At which biaxial strain in the (001) plane does the volume per atom of SrZrC2I2 (Cm) come to 24.8 Å³, within 0.1 Å³? Calculations with PBE+D3(BJ) in VASP answer this. Runs are available only at the following settings: 0, +0.8, +1.6 and +2.4 %.

The first run, at 0 %, gives 24.2 Å³. Status: too low. Because stretching a crystal usually gives it more volume, the search moves to +0.8 %, which yields 24.5 Å³. From a straight line through the two latest results, the target falls at roughly +1.60 %. The closest available setting is +1.6 %. It yields 24.8 Å³. Result accepted: 24.8 Å³ at +1.6 %. This meets the target after three runs.